Selection of a crystal from crystals of space group P-6m2 by its bulk modulus

Among 10 crystals of space group P-6m2, a crystal with a bulk modulus of 66.1 GPa, within 7.0 GPa, is sought. Calculations with SevenNet-l3i5 in SevenNet are carried out for one candidate after another.

Values of the mean nearest-neighbour distance from earlier calculations are given below for all candidates.

```
candidate    mean nearest-neighbour distance (Å)
TaW2N3                                    2.1936
NbVC2                                     2.0982
TiCo6SiGe5                                2.3940
Li2Zn2AgAu                                2.6089
Sr4Al3GaGe4                               2.8114
Al3Cu3Rh2                                 2.4843
Cu6PtRh                                   2.5990
HfNbN2                                    2.2451
Eu2Sc2As2C                                2.6170
MgCuO2                                    2.0415
```

A trend known from earlier results for crystals of space group P-6m2 was used: a larger mean nearest-neighbour distance mostly goes with a lower bulk modulus.

MgCuO2 is calculated first. A bulk modulus of 124.7 GPa is obtained.

A crystal with a larger mean nearest-neighbour distance is required, as the last value is too high. TaW2N3, whose mean nearest-neighbour distance is 2.1936 Å, yields 360.2 GPa.

Contrary to the rule of thumb, TaW2N3 lies further from the target. The mean nearest-neighbour distance alone therefore does not decide the result, and the search goes on. Since the value is too high, a candidate with a larger mean nearest-neighbour distance is chosen. Sr4Al3GaGe4 (2.8114 Å) gives 42.6 GPa.

A crystal with a smaller mean nearest-neighbour distance is required, as the last value is too low. Eu2Sc2As2C, whose mean nearest-neighbour distance is 2.6170 Å, yields 66.3 GPa.

The target of 66.1 GPa is matched within the tolerance by this crystal, and the search was closed after four runs.